Finding the biaxial strain in the (001) plane at which Zr2HfTiO8 (P-1) reaches a target strain normal to the plane

At what biaxial strain in the (001) plane is the strain normal to the plane of Zr2HfTiO8 (P-1) equal to −2.3 %, within 0.2 %? We answer with r2SCAN runs in VASP. We may compute the crystal at -3, -1.5, +1.5 and +3 % and at no other setting.

Run 1, at −1.5 %, gives 1.2 %. Because a crystal that is stretched in a plane usually gets thinner across it, a result that is too high calls for +1.5 % next. It gives −1.2 %.

A straight line through the last two runs reaches the target at about +2.9 %. The nearest available setting is +3 %, which gives −2.3 %. This is within the tolerance, and the search stops here, after three runs.